**TiN (rock salt): finding the pressure for a given volume per atom**

For TiN (rock salt), which pressure gives a volume per atom of 9.45 Å³, within 0.01 Å³? Each run is an r2SCAN calculation in VASP. Runs can be made only at 0, 2.5, 5, 7.5 and 10 GPa. Settings in between cannot be run.

Start at 0 GPa. Result: 9.52 Å³.

Because pressure lowers the volume per atom and the current value is too high, the next setting to try is 2.5 GPa. This yields 9.45 Å³. This lies within the tolerance. The search ends.